# Matching a prescribed mean nearest-neighbour distance within crystals that contain silicon

Which of 11 crystals that contain silicon has a mean nearest-neighbour distance of 1.9059 Å, to within 0.0300 Å? The mean nearest-neighbour distance is obtained candidate by candidate from SevenNet-0+D3(BJ) calculations in SevenNet. The following table gives the known mean atomic mass of every candidate.

\begin{tabular}{lrr}
\hline
candidate & structure & mean atomic mass (u) \\
\hline
Ca4SiGe & P4/mmm & 43.5 \\
YNbSi2O8 & I-4 & 30.5 \\
TiSi3O8 & R3m & 21.7 \\
Ca3SiO & Imma & 32.9 \\
Mg2ZrSiO6 & R3 & 26.4 \\
CdSiGeSnO7 & P1 & 40.3 \\
Al4SiSnO10 & Amm2 & 25.9 \\
GeSiC2 & P-4m2 & 31.2 \\
SiO2 & I-42d & 20.0 \\
Al2SiGeO7 & Cm & 24.2 \\
ZnAl2SiAs4 & I-42m & 55.9 \\
\hline
\end{tabular}

In earlier work on crystals that contain silicon, crystals with a higher mean atomic mass were mostly found to have a larger mean nearest-neighbour distance. The search uses this tendency to select candidates.

1. Al2SiGeO7 is taken first and gives 1.7089 Å.
2. A result below the target calls for a crystal with a higher mean atomic mass. The next candidate, GeSiC2 (31.2 u), gives 1.9164 Å.

With its result inside the tolerance, this crystal is the one sought, and no further candidates are examined.